### Finding the pressure that gives GaAlAs2 (R3m) a chosen change in volume per atom

The pressure is varied until the change in volume per atom of GaAlAs2 (R3m), calculated with GFN1-xTB in tblite, lies within 0.100 % of -2.250 %. Calculations are available only at 0.5, 1, 1.5 and 2 GPa.

A first run at 0.5 GPa yields -0.777 %. At the first setting, which lies at one end of those available, the value is too high. It follows that the next candidate is 1 GPa. This run gives -1.540 %.

The last two runs, joined by a straight line, point to about 1.47 GPa. At 1.5 GPa, the nearest available setting, the value is -2.271 %. This is within the tolerance, so the search ends after three runs.